# Finding a crystal with a given maximum zone-centre phonon frequency without LO shift among crystals of three elements

Calculations with SevenNet-0 in SevenNet 0.13.0 were run on 12 crystals of three elements, one at a time, to find one whose maximum zone-centre phonon frequency without LO shift reached 623.45 cm⁻¹ within 20.00 cm⁻¹. For each candidate the mean nearest-neighbour distance had been calculated before. The table gives these values.

| candidate | structure | mean nearest-neighbour distance (Å) |
|---|---|---|
| Si5Sn2Pb | P-42m | 2.4993 |
| NaLiHg | P-6m2 | 3.0472 |
| CaCu2Sn2 | Cmcm | 2.7136 |
| NaCu3O2 | R-3m | 1.8993 |
| TaAl4C4 | P-3m1 | 2.0266 |
| LiTaO2 | P6_3/mmc | 2.1433 |
| NbSiC2 | P3m1 | 1.9536 |
| Si7PbC8 | P3m1 | 1.9202 |
| Lu3InO6 | Pm | 2.1524 |
| Ti3Al2Ga | C2/m | 2.8075 |
| KTl2Bi | Heusler | 3.5372 |
| SrGdCu10 | P6/mmm | 2.5875 |

Among crystals of three elements, a larger mean nearest-neighbour distance had mostly gone with a lower maximum zone-centre phonon frequency without LO shift in earlier results. The search was steered by this.

Started with CaCu2Sn2, which gave 208.64 cm⁻¹.

To bring the value up toward the target, a smaller mean nearest-neighbour distance was tried: Si7PbC8, at 1.9202 Å, which gave 843.72 cm⁻¹.

From a straight line through the last two points, the target lay at a mean nearest-neighbour distance of about 2.1954 Å. Lu3InO6, at 2.1524 Å, was the closest match left, and it gave 613.80 cm⁻¹.

Its result lay within the tolerance, so this was the crystal looked for. The search ended after three runs.